This search covers 8 crystals that contain hydrogen. The target is a bulk modulus of 149.6 GPa, within 5.0 GPa. We run LDA in SIESTA for one candidate at a time.

Earlier calculations provide one more number per candidate, the volume per atom. See the table.

```
candidate        volume per atom (Å³)
BaSrH4 (P4/mmm)                 17.77
LiAgH2 (R-3m)                    8.82
HfH2 (I4/mmm)                    8.29
ZrH2 (I4/mmm)                    8.79
TiH2 (I4/mmm)                    6.81
SnH2 (I4/mmm)                   12.02
TiSnH6 (Fm-3m)                  13.09
AgH (wurtzite)                  10.46
```

This rule holds for crystals that contain hydrogen in earlier results: if the volume per atom is larger, the bulk modulus is mostly lower. It guides the search. Candidate 1 is HfH2. We get a bulk modulus of 166.7 GPa. Too high. We move to a larger volume per atom and choose LiAgH2, whose volume per atom is 8.82 Å³. The result is 72.6 GPa. Too low. We move to a smaller volume per atom and choose ZrH2, whose volume per atom is 8.79 Å³. The result is 147.0 GPa. This is the crystal we were looking for.